Calculations with SevenNet-l3i5+D3(BJ) in SevenNet 0.13.0 are run on one candidate at a time to find which of 14 crystals of space group P-6m2 has a mean nearest-neighbour distance of 2.5367 Å, within 0.0400 Å.

The following table lists the candidates together with their mean atomic masses, which were available beforehand.

| candidate | mean atomic mass (u) |
|---|---|
| KCdCClO3 | 35.3 |
| Sc2AlBiO6 | 42.2 |
| GaInCu2O4 | 47.0 |
| KCdCO3F | 32.9 |
| GaInSe2 | 85.6 |
| InS | 73.4 |
| InTe | 121.2 |
| GaInTe2 | 109.9 |
| ZrSiO4 | 30.6 |
| WTeSe | 130.1 |
| GaInS2 | 62.2 |
| TiSiO4 | 23.3 |
| Ga2InCuO4 | 47.7 |
| AlB3As4 | 44.9 |

Among crystals of space group P-6m2, earlier results indicate that a higher mean atomic mass mostly goes with a larger mean nearest-neighbour distance, so the search was steered by the mean atomic mass of each candidate.

The first candidate is TiSiO4, which gives 1.6713 Å.

Since the value lies below the target, the search moves to a higher mean atomic mass and takes GaInSe2 (85.6 u), which yields 2.5575 Å.

That result matches the target of 2.5367 Å, so this crystal is the one that was sought.